### Screening crystals of four elements for a chosen mean nearest-neighbour distance

In this section I try to find which of 13 crystals of four elements has a mean nearest-neighbour distance of 2.1982 Å to within 0.0300 Å, calculating the mean nearest-neighbour distance of one candidate after another with PBEsol in Quantum ESPRESSO 7.5.

Since the mean atomic mass is already available for every candidate, it is given in the following table.

```json
[
  {"candidate": "CsNa2CuTe2", "structure": "P4mm", "mean atomic mass (u)": 82.94},
  {"candidate": "Sc2Al2GaP5", "structure": "Imm2", "mean atomic mass (u)": 36.85},
  {"candidate": "GaB3Sb2P2", "structure": "Cmm2", "mean atomic mass (u)": 50.95},
  {"candidate": "ZnBeTeSe", "structure": "R3m", "mean atomic mass (u)": 70.24},
  {"candidate": "SrHfSb2Se2", "structure": "P4mm", "mean atomic mass (u)": 111.26},
  {"candidate": "LiVMnO4", "structure": "Cmcm", "mean atomic mass (u)": 25.26},
  {"candidate": "Zn4TeSeS2", "structure": "P3m1", "mean atomic mass (u)": 66.53},
  {"candidate": "Ba2NbAlO6", "structure": "P4/mmm", "mean atomic mass (u)": 49.05},
  {"candidate": "Sc2NiPdSb2", "structure": "P-4m2", "mean atomic mass (u)": 83.09},
  {"candidate": "Hg5PbSe3S3", "structure": "Cm", "mean atomic mass (u)": 128.60},
  {"candidate": "ZnCdHgSe3", "structure": "P3m1", "mean atomic mass (u)": 102.55},
  {"candidate": "ZrHfNb2N4", "structure": "P-6m2", "mean atomic mass (u)": 63.94},
  {"candidate": "KLaTi2O6", "structure": "Amm2", "mean atomic mass (u)": 36.97}
]
```

Earlier results for crystals of four elements show that those with a higher mean atomic mass mostly also have a larger mean nearest-neighbour distance, and this trend was used to guide the choice of candidates. The first calculation was done for Hg5PbSe3S3, and the result is 2.5884 Å. The result is too high, which points to a lower mean atomic mass. The next candidate is therefore Sc2NiPdSb2, with a mean atomic mass of 83.09 u, and it gives 2.6453 Å. The value for Sc2NiPdSb2 moved away from the target instead of toward it, so the mean atomic mass is not the whole story, and further candidates were tried. Because the last result is too high, KLaTi2O6 was taken next, as its mean atomic mass of 36.97 u is lower, and the calculation gives 2.0778 Å. From a linear estimate based on the last two results, the target lies at a mean atomic mass of about 46.75 u. I therefore chose Ba2NbAlO6, the nearest remaining candidate with 49.05 u, which gives 2.1296 Å. Drawing a straight line through the last two results, the target would be reached at a mean atomic mass of about 65.05 u, so the nearest remaining candidate, ZrHfNb2N4 (63.94 u), was calculated next and gives 2.2107 Å. This is close enough to the target of 2.1982 Å, so this crystal is the one that was sought, found after five runs.